**Tuning CdO (zinc blende) to a set lattice parameter a through the share of O replaced by S**

For CdO (zinc blende), the share of O replaced by S is changed until the lattice parameter a comes to 5.085 Å, within 0.040 Å. Method: PBEsol. Program: VASP. Runs are available only at 0, 25, 75 and 100 %.

At 75 %, the first run gives 5.638 Å.
The result is too high. One point does not give a direction. So the next run is at 100 %, giving 5.837 Å.
A straight line through the two latest runs meets the target at about 6 %. At 0 %, the nearest setting, the run gives 5.073 Å.
That is close enough to 5.085 Å. Search done after three runs.